We look for the share of In replaced by Ga that brings the volume per atom of MgZn2In2O6 (R3m) to 11.96 Å³ within 0.06 Å³, calculating with MACE-MPA-0+D3(BJ) in MACE 0.3.16. Within this protocol, a run can be made at each of 0, 25, 50, 75 and 100 %, and at no setting outside this list.

Starting at 0 %, the result is 12.95 Å³. The value obtained at the extreme setting used first is too high. This leaves only the settings on one side to be examined, beginning with 50 %, for which the calculation gives 12.11 Å³. The last step went the right way but not far enough, so the next run is at 75 %, further on. It gives 11.79 Å³. The target of 11.96 Å³ lies between the results for 50 % and 75 %, which are neighbouring settings, but neither result is within the tolerance. The closest is 50 %, with 12.11 Å³. A straight line between the two results reaches the target at about 62 %.